Our goal was a minimum optical phonon frequency of 98 cm⁻¹, within 1 cm⁻¹, for LaLuO3 (P3m1). The question was which pressure gave this, and we found out by calculation with PET-OMat-S in UPET. We could only run calculations at 0, 3, 6 and 12 GPa, so we limited the search to these settings.

The first run, at 0 GPa, gave 94 cm⁻¹. We had started at one end of the range, and the result there was already too low. Because no setting lay further out on that side, the search could only continue in the other direction. The next run used 6 GPa and returned 101 cm⁻¹. Using a linear estimate from the last two runs, we expected the target at about 3.4 GPa. The run at 3 GPa, the nearest available setting, gave 97 cm⁻¹. That result fell within the tolerance of the target, and we ended the search after three runs.